Target: a band gap of 5.131 eV for K2NaCl3 (I4/mmm), within 0.008 eV. Calculations with PBE+D3(BJ) in VASP search over biaxial strain in the (001) plane. Runs can be made at -3, -2, -1 and 0 % and at no other settings.

Run one: 0 %, with 5.024 eV. The first run used the extreme setting and gave a value that is too low, so only settings on one side remain. The next is -1 %, which gives 5.080 eV. A straight line through the last two runs reaches the target at about -1.9 %. The nearest available setting, -2 %, gives 5.136 eV. The result lies within tolerance, and the search is complete after three runs.